### Searching crystals of space group I4/mmm that contain gallium for a target maximum zone-centre phonon frequency without LO shift

The search is for a crystal among 16 crystals of space group I4/mmm that contain gallium whose maximum zone-centre phonon frequency without LO shift is 360.5 cm⁻¹, within 20.0 cm⁻¹. Candidates are calculated one at a time with PBEsol in VASP.

The search can draw on the mean atomic mass of each candidate, already known and given in the table below.

```
candidate  mean atomic mass (u)
Ga3W                       98.3
GaCu2                      65.6
TaGa3                      97.5
GaAu2                     154.6
TiGa3                      64.3
Cr2Ga                      57.9
Al2GaN3                    27.6
Y2Ga3N5                    45.7
Sc3GaN4                    32.6
SrLi2Ga2                   48.2
NaGa4                      60.4
LuGa2Ni2                   86.4
ScGa2Ni2                   60.4
SrGa2Cd2                   90.4
ZrGa3                      75.1
Y2GaN3                     48.3
```

Among crystals of space group I4/mmm that contain gallium, a higher mean atomic mass has mostly gone together with a lower maximum zone-centre phonon frequency without LO shift in earlier results, and the choice of candidates follows this trend.

For Y2GaN3, the first candidate, the calculated maximum zone-centre phonon frequency without LO shift is 708.8 cm⁻¹. The value exceeds the target, so the search moves to a higher mean atomic mass, taking Ga3W (98.3 u). Its result is 207.7 cm⁻¹. A straight line through the last two results puts the target at a mean atomic mass of about 83.1 u. Among the crystals left, LuGa2Ni2 comes nearest, with 86.4 u, and it gives 269.8 cm⁻¹. A straight line through the last two results suggests a mean atomic mass near 69.0 u. GaCu2, at 65.6 u, is the nearest remaining candidate and yields 198.9 cm⁻¹. The rule of thumb fails for GaCu2, whose result lies further from the target. Other things besides the mean atomic mass matter, and the search continues. Since the value is too low, NaGa4 is chosen next for its lower mean atomic mass of 60.4 u. It yields 250.4 cm⁻¹. To raise the value, a crystal with a lower mean atomic mass is needed. Cr2Ga, with 57.9 u, gives 367.6 cm⁻¹. This crystal meets the target, and the search ends after six runs.